The question is at which share of Al replaced by Zn the density of AlGa (Aem2) reaches 4.037 g/cm³, within 0.100 g/cm³. I answer it with PBE calculations in VASP. Runs are available only at 0, 25, 50, 75 and 100 %.

A first calculation at 75 % yields 5.642 g/cm³. That is too high, and one run does not tell me which direction to go, so I tried 50 % next. It gives 5.126 g/cm³. Since the change went the right way but fell short, the next setting is 25 %, further along. Result: 4.493 g/cm³. A straight line through the last two runs reaches the target at about 7 %. The nearest available setting is 0 %, which gives 4.007 g/cm³. That meets the target within tolerance. I ended the search after four runs.